We ask at which biaxial strain in the (0001) plane the strain normal to the plane of LaFe2BiO6 (R3) reaches -0.667 %, within 0.100 %. r2SCAN calculations in the unnamed code answer this. Calculations are available only at -1.6, -0.8, +0.8 and +1.6 %.

Run one uses +1.6 % and gives -1.264 %. So far the value is too low. The next setting is +0.8 %, chosen because a crystal that is stretched in a plane usually gets thinner across it. It gives -0.657 %. This is within the tolerance of the target, so the search stops.